**Tuning the lattice parameter c of InN (wurtzite) by pressure**

We want to find the pressure at which InN (wurtzite) has a lattice parameter c of 5.648 Å, to within 0.003 Å. The calculations are done with PET-MAD-S 1.6 in UPET 0.3.1. No settings other than 0, 1.5, 3 and 4.5 GPa can be used for a run.

At 0 GPa, the first calculation gives 5.710 Å. Known from physics: pressure usually shortens the lattice parameters. With the current value too high, the search moves to 3 GPa and obtains 5.668 Å. A straight line through the last two runs reaches the target at about 4.4 GPa. The nearest available setting is 4.5 GPa, which gives 5.648 Å. Since this value is within the tolerance, we stop here, after three runs.